### Searching single layers that contain bromine for a target band gap

Which of 11 single layers that contain bromine has a band gap of 1.18 eV, within 0.10 eV? I calculate the band gap with r2SCAN in VASP, one candidate at a time.

From earlier calculations, I already have the mean nearest-neighbour distance for every candidate:

| candidate | mean nearest-neighbour distance (Å) |
|---|---|
| BiBr3 | 2.88 |
| SbAsI3Br3 | 2.60 |
| BiBrO | 2.62 |
| CdGeBr6 | 2.54 |
| CoBrCl | 2.49 |
| HgGeBr6 | 2.54 |
| V2Br3ClF2 | 2.23 |
| Cd4IBr5Cl2 | 2.76 |
| TlBr | 3.08 |
| CrFeBr6 | 2.51 |
| Zn3FeBr8 | 2.62 |

I chose candidates with this in mind: among single layers that contain bromine, earlier results show that the band gap is mostly larger where the mean nearest-neighbour distance is larger.

1. Starting with Cd4IBr5Cl2, I obtain a band gap of 3.61 eV.
2. Too high, so next comes V2Br3ClF2 with a smaller mean nearest-neighbour distance of 2.23 Å, giving 0.47 eV.
3. That is too low, so I take a crystal with a larger mean nearest-neighbour distance next: CrFeBr6, with 2.51 Å. It gives 1.20 eV.

After three runs, CrFeBr6 reaches the target with 1.20 eV.